Task: find the biaxial strain in the (001) plane at which the volume per atom of Cu3Ag3Sn2 (Pmm2) reaches 16.29 Å³, within 0.01 Å³. Calculations use PBEsol in VASP 6.6.1. Runs can only be made at the following settings: -0.75, 0, +0.75 and +1.5 %.

The first run, at 0 %, gives 16.14 Å³. Status: the value is too low. It is known that stretching a crystal usually gives it more volume. Setting +0.75 % lies on the side this indicates, and its result is 16.20 Å³.

A straight line through the last two runs reaches the target at about +1.88 %. The nearest available setting, +1.5 %, gives 16.29 Å³. This agrees with the target within tolerance, which ends the search.